Locating a specified effective electron mass among crystals that contain oxygen

Candidates: 12 crystals that contain oxygen. The effective electron mass of each is calculated in turn with PBEsol in the unnamed plane-wave code until one reaches 1.7 mₑ within 0.1 mₑ.

Candidate band gaps from earlier calculations are tabulated below.

| candidate | band gap (eV) |
|---|---|
| K2TaNbO6 (Cm) | 2.1 |
| BaCaTi2O6 (Pmm2) | 2.2 |
| Hf3SnO8 (Cmmm) | 2.1 |
| TaNbAg2O6 (R3) | 1.7 |
| SrTiO3 (R3m) | 2.0 |
| Ca2ZrSnO6 (Pmm2) | 3.2 |
| Ba2CaTi4PbO12 (Fmm2) | 2.2 |
| ScNbO4 (I4_1/a) | 3.4 |
| CaZrAl2O6 (R32) | 3.7 |
| CaMgC2O6 (R-3) | 5.1 |
| Ca2Hf2S3O3 (Fmm2) | 1.6 |
| In2Ag2S3O (Pm) | 0.6 |

For crystals that contain oxygen, earlier results show that those with a larger band gap mostly have a larger effective electron mass. The next candidate is chosen on this basis. Candidate 1: SrTiO3. Result: 0.6 mₑ. The last value is too low. Moving to a larger band gap, the next candidate is CaZrAl2O6, with 3.7 eV. It gives 1.7 mₑ. This crystal meets the target of 1.7 mₑ within tolerance. The search ends after two runs.